The aim is to find, among 10 crystals that contain titanium, a crystal whose elastic constant C44 equals 55.2 GPa to within 5.0 GPa. Candidates are evaluated successively by AM05 calculations with VASP. For each candidate, the volume per atom has been determined in earlier calculations. These values are collected below.

<table>
<tr><th>candidate</th><th>structure</th><th>volume per atom (Å³)</th></tr>
<tr><td>Mg2ZrTiO6</td><td>P4/mmm</td><td>12.295</td></tr>
<tr><td>TiRu</td><td>CsCl type</td><td>14.060</td></tr>
<tr><td>TiPdGe</td><td>half-Heusler</td><td>16.931</td></tr>
<tr><td>TiN</td><td>rock salt</td><td>9.304</td></tr>
<tr><td>TiP</td><td>rock salt</td><td>14.910</td></tr>
<tr><td>TiC</td><td>rock salt</td><td>9.883</td></tr>
<tr><td>TiAs</td><td>rock salt</td><td>16.754</td></tr>
<tr><td>Sr2TiPbO6</td><td>P4/mmm</td><td>13.713</td></tr>
<tr><td>TiOs</td><td>CsCl type</td><td>14.281</td></tr>
<tr><td>BaTiO3</td><td>cubic perovskite</td><td>12.722</td></tr>
</table>

As earlier results for crystals that contain titanium show, candidates whose volume per atom is larger usually have an elastic constant C44 that is lower. The search is steered by this trend.

The first candidate is BaTiO3, with a calculated elastic constant C44 of 125.2 GPa.

The result being too high, the search proceeds to TiAs, whose volume per atom of 16.754 Å³ is larger. It returns 40.4 GPa.

The result being too low, the search proceeds to TiP, whose volume per atom of 14.910 Å³ is smaller. It returns 57.5 GPa.

This crystal is therefore the one sought, and the search ends after three runs.